**Searching films that contain nitrogen for a target ionisation energy**

The target is an ionisation energy of 4.907 eV, within 0.050 eV. The candidates are 8 films that contain nitrogen. Each is calculated in turn with PBEsol+D3(BJ) in VASP. A separate relaxation with PBEsol gave the crystal structures.

The band gaps below are taken from earlier calculations, one per candidate.

| candidate | crystal structure | film | band gap (eV) |
|---|---|---|---|
| AlN(10-10) | wurtzite | 8.1 Å | 2.54 |
| AlGaAsN(11-20) | P3m1 | 10.6 Å | 0.30 |
| AlBN2(11-20) | P3m1 | 5.7 Å | 2.34 |
| Si2GeN4(001) | P2_1/m | 13.6 Å | 3.12 |
| MgGeN2(100) | Pna2_1 | 13.7 Å | 1.44 |
| ZnSiN2(11-20) | P3m1 | 6.1 Å | 1.32 |
| In2AsN(11-20) | P3m1 | 7.7 Å | 0.38 |
| Si3N4(0001) | P6_3/m | 5.8 Å | 2.26 |

We limit the rule to films that contain nitrogen. For these, earlier results show that a larger band gap mostly means a higher ionisation energy. The next candidate is chosen accordingly. We start with AlGaAsN(11-20). The result is 4.481 eV. Too low. The next candidate needs a larger band gap. We take In2AsN(11-20), at 0.38 eV. The result is 4.933 eV. This matches the target of 4.907 eV. The crystal sought is found after two runs.